### Picking a crystal with a set electron affinity from films that contain oxygen

This brief searches 10 films that contain oxygen for one whose electron affinity is 1.452 eV, to within 0.200 eV. Each candidate is calculated in turn with PBE, using GPAW 26.7.0. The crystal structures had been relaxed with r2SCAN before these calculations.

Earlier calculations give the band gap for every candidate, as shown in the table.

```
candidate	crystal structure	film	band gap (eV)
ZrHfO4(100)	Cmmm	13.7 Å	3.712
YVO4(001)	I4_1/a	11.1 Å	2.616
HfSnO4(100)	C2/m	10.5 Å	1.742
SnO2(100)	Pbcn	4.7 Å	1.397
HfO2(100)	P4_2/nmc	3.5 Å	3.872
MgSb2O6(100)	P4_2/mnm	7.0 Å	1.908
Zn2SnO4(010)	Pbam	9.7 Å	1.467
NaCNO(11-20)	R3m	5.2 Å	4.460
GeO2(101)	rutile	4.8 Å	3.573
PbSbAsO6(11-20)	P312	10.4 Å	2.574
```

The choice here is guided by earlier results for films that contain oxygen: a larger band gap mostly comes with a smaller electron affinity.

We start with Zn2SnO4(010), which gives 4.696 eV. This is too high, so a crystal with a larger band gap is tried next: ZrHfO4(100), whose band gap is 3.712 eV. It gives 3.652 eV. To bring the value down, the search moves to a larger band gap. With 4.460 eV, NaCNO(11-20) is chosen, and it gives 1.426 eV. This crystal is the one that was looked for, and the search ends here.